The question is which share of Co replaced by Rh brings the mean nearest-neighbour distance of AlCo (CsCl type) to 2.511 Å, within 0.010 Å. It is answered with PBE in VASP 6.6.1. The data set covers 0, 33.3, 66.7 and 100 % and no other settings.

First run: at 100 %, 2.598 Å. At the end setting of the first run, the value was too high. So the search can only move one way. 66.7 % comes next, with a result of 2.530 Å. The last step helped, but not enough. Next is 33.3 %. It gives 2.481 Å. No setting meets the target. 33.3 % and 66.7 % are neighbours, and the target of 2.511 Å lies between their results. Neither result is within the tolerance. The closest is 66.7 %, with 2.530 Å. A straight line between the two results reaches 2.511 Å at about 54 %.